## Finding the strain along [001] under uniaxial stress that gives AlP (zinc blende) a target band gap

At which strain along [001] under uniaxial stress does the band gap of AlP (zinc blende) come to 1.418 eV, within 0.005 eV? To answer this, PBEsol calculations are run in VASP at several settings. Only the settings 0, +0.8, +1.6 and +2.4 % can be computed.

The search starts at 0 %, where the result is 1.451 eV. The first run used the setting at one end of the available range, and its result was too high. Only settings on one side of it remain, so the next run uses +1.6 %, which gives 1.390 eV. A linear estimate from the last two results places the target near +0.87 %. The next run is therefore at +0.8 %, the closest setting available, and it gives 1.420 eV. That is close enough to the target of 1.418 eV, and the search stops after three runs.